# Screening crystals that contain cadmium by band gap

Using TPSS in VASP 6.6.1, we work through 16 crystals that contain cadmium, one at a time, in search of a band gap of 2.57 eV within 0.10 eV. The calculations start from crystal structures relaxed with PBEsol.

The table below lists the known mean atomic mass of every candidate.

| candidate | mean atomic mass (u) |
|---|---|
| MgCd5Te3Se3 (P3m1) | 100.51 |
| Y2CdPdSn4 (P4/mmm) | 108.94 |
| Mg2Zn3CdO6 (R3) | 37.76 |
| Nb2Cd2O7 (Fd-3m) | 47.51 |
| Mg2CdCu3Sb4 (P-42m) | 83.87 |
| MgZn2CdO4 (Amm2) | 41.43 |
| Ga2CdO4 (spinel) | 45.12 |
| CdHgTeS (R3m) | 118.16 |
| HgCdSe2 (R3m) | 117.74 |
| Na4MgCdCl8 (P2/m) | 36.59 |
| Ba2CdHgTe4 (Pmn2_1) | 137.26 |
| Cd3Cu3P4 (P-43m) | 65.18 |
| ZnCdAsCl (R3m) | 72.04 |
| Zn2CdSe3 (I-4m2) | 80.01 |
| Mg2CdCu3P4 (P-42m) | 47.56 |
| ZnCdSe2 (P3m1) | 83.93 |

Earlier results for crystals that contain cadmium show that those with a higher mean atomic mass mostly have a smaller band gap. This guides the choice of candidates.

The search starts at Mg2CdCu3Sb4, whose band gap is 0.00 eV. To bring the result up, we take a crystal with a lower mean atomic mass, namely Na4MgCdCl8 at 36.59 u. Its result is 4.45 eV. The last two results, joined by a straight line, point to a mean atomic mass of about 56.56 u. Among the candidates left, Cd3Cu3P4 with 65.18 u is nearest, and its result is 0.00 eV. A straight line through the last two results crosses the target at a mean atomic mass near 48.67 u. We therefore calculate Mg2CdCu3P4, whose mean atomic mass of 47.56 u is closest, and get 0.00 eV. The value falls short of the target, so we move to Mg2Zn3CdO6, whose mean atomic mass of 37.76 u is lower. It gives 1.32 eV. None of the untried candidates has a mean atomic mass between 36.59 u and 37.76 u, the range in which the results so far and the search rule place the wanted crystal. The search therefore ends after five runs without finding it. The closest value belongs to Mg2Zn3CdO6, at 1.32 eV.